Worked example: the biaxial strain in the (10-10) plane at which AlGa2N3 (P3m1) reaches a given band gap

Here the biaxial strain in the (10-10) plane is varied until the band gap of AlGa2N3 (P3m1) lies within 0.020 eV of 2.601 eV. Every run uses PBE+D3(BJ) and the program GPAW. All geometries were taken from earlier relaxations with PBEsol. We are restricted to the settings -1.6, -0.8, 0, +0.8 and +1.6 %, since runs are possible at these and at no others.

Starting at +0.8 %, the result is 2.357 eV. The result falls short of the target, and one run gives no sense of direction, so the next trial is at 0 %. It returns 2.498 eV. From a linear estimate, about −0.58 % should hit the target. The closest available setting is −0.8 %, and its result is 2.548 eV. Drawing a straight line through the two most recent results, we expect the target near −1.65 %. We therefore run at −1.6 %, the closest setting to hand, and obtain 2.590 eV. This is within the tolerance, so the search stops here.